### Search for the pressure that yields a target volume per atom in KEuHfWO6 (F-43m)

The pressure required for the volume per atom of KEuHfWO6 (F-43m) to reach 13.52 Å³, within a tolerance of 0.02 Å³, is located by a series of MACE-MPA-0 runs in MACE 0.3.16. Runs could be performed at 0, 1.5, 3, 4.5 and 6 GPa only.

The search is started at 0 GPa, where 13.69 Å³ is obtained. 1.5 GPa was tried next, because the value so far was too high and pressure lowers the volume per atom. It gave 13.56 Å³. The change was in the correct direction yet insufficient. A run further along, at 3 GPa, yields 13.44 Å³. No setting meets the tolerance. The neighbouring settings 1.5 GPa and 3 GPa give results either side of the target of 13.52 Å³, but neither lies close enough. The nearer is 1.5 GPa, with 13.56 Å³, and a straight line between the two results reaches 13.52 Å³ at about 2.0 GPa.